For Bi2TeSeS (single layer), the biaxial strain in its plane that brings the maximum zone-centre phonon frequency without LO shift to 219.67 cm⁻¹ within 1.00 cm⁻¹ was sought through calculations with PBEsol in GPAW. No settings other than -1.5, -0.75, 0, +0.75 and +1.5 % can be used in the calculations.

The search was begun at 0 %, where 229.19 cm⁻¹ was obtained.

The result exceeds the target. Since one run cannot indicate the direction, a further run was made at +1.5 %, which yielded 219.13 cm⁻¹.

As this falls within the tolerance, no further settings were examined.

Interpolation between the runs places exactly 219.67 cm⁻¹ at about +1.419 %.